# Finding the biaxial strain in the (001) plane that gives Cr3Rh (Pm-3n) the wanted in-plane stress

Goal: find the biaxial strain in the (001) plane at which the in-plane stress of Cr3Rh (Pm-3n) reaches 3.1 GPa, within 0.4 GPa. Calculations with SevenNet-l3i5 in SevenNet answer this. The settings open to us are limited to -1, -0.5, +0.5 and +1 %.

Starting at +0.5 %: 2.1 GPa.

Next run: +1 %, chosen because the value is too low and more stretching needs more tensile stress. It gives 3.9 GPa. Search ends without a match. 3.1 GPa lies between the results of the neighbours +0.5 % and +1 %, yet both miss the tolerance. +1 % comes closest at 3.9 GPa, and linear interpolation puts the target near +0.78 %.